Our task is to find the biaxial strain in the (001) plane that brings the mean nearest-neighbour distance of AlGaInP3 (Imm2) to 2.4426 Å, within 0.0010 Å. Each trial is a calculation with GFN1-xTB, run in tblite 0.8.0. Runs can only be made at 0, +1, +2 and +3 %.

At 0 %, the starting point, the value comes out as 2.4356 Å. Here the result is too low. Since stretching a crystal usually moves its atoms apart, we can tell where to look rather than guess. The next run uses +2 %, and it yields 2.4511 Å.

Following the straight line through the last two runs leads to about +0.9 %. So the next run is at +1 %, which yields 2.4433 Å. The result lies within the tolerance, so no further runs are needed.